Screening crystals of space group I-42d that contain tellurium by Young's modulus

Among 10 crystals of space group I-42d that contain tellurium, we look for a Young's modulus of 33.70 GPa, within 1.00 GPa. Calculations with PBEsol in the unnamed plane-wave code test the candidates one after another.

From earlier calculations, we already have the mean nearest-neighbour distance for each candidate:

| candidate | mean nearest-neighbour distance (Å) |
|---|---|
| AlCuTe2 | 2.57 |
| TlCuTe2 | 2.63 |
| GaAgTe2 | 2.66 |
| MgHgTe2 | 2.79 |
| LiAlTe2 | 2.65 |
| ZnBeTe2 | 2.48 |
| InCuTe2 | 2.62 |
| LiInTe2 | 2.74 |
| Zn2TeSe | 2.49 |
| In2GeTe | 2.69 |

For crystals of space group I-42d that contain tellurium, earlier results help. When the mean nearest-neighbour distance is larger, the Young's modulus is mostly lower. The choice follows this trend.

First up: Zn2TeSe, with a Young's modulus of 68.38 GPa. Too high. We move to a larger mean nearest-neighbour distance and pick In2GeTe (2.69 Å). The result is 49.70 GPa. That is too high. So a crystal with a larger mean nearest-neighbour distance comes next: MgHgTe2, whose mean nearest-neighbour distance is 2.79 Å. It gives 33.93 GPa. This is within the tolerance. It is the crystal we were looking for.